Which of the crystals of space group P6_3/mmc has the wanted longitudinal speed of sound?

We have 10 crystals of space group P6_3/mmc and want one with a longitudinal speed of sound of 4.8 km/s, within 0.2 km/s. The longitudinal speed of sound is calculated for one candidate at a time, with PET-OMAD-S using UPET. The table below gives the known mean atomic mass of each candidate.

| candidate | mean atomic mass (u) |
|---|---|
| Na3As | 36 |
| Ge | 73 |
| BaLiSb | 89 |
| BaAgAs | 107 |
| InCuO2 | 53 |
| Hf3Be | 136 |
| C | 12 |
| ZrBeSi | 43 |
| K3Sb | 60 |
| SrLiP | 42 |

Earlier results for crystals of space group P6_3/mmc show that those with a higher mean atomic mass mostly have a lower longitudinal speed of sound, and this guides the choice of candidates.

The search starts with Hf3Be, which gives 3.5 km/s.

Below the target: a lower mean atomic mass is needed, and BaAgAs, at 107 u, gives 3.7 km/s.

As the value falls short of the target, a crystal with a lower mean atomic mass is chosen next. This is Ge, at 73 u, and the result is 4.7 km/s.

This matches the target within the tolerance, so this crystal is the one we were looking for.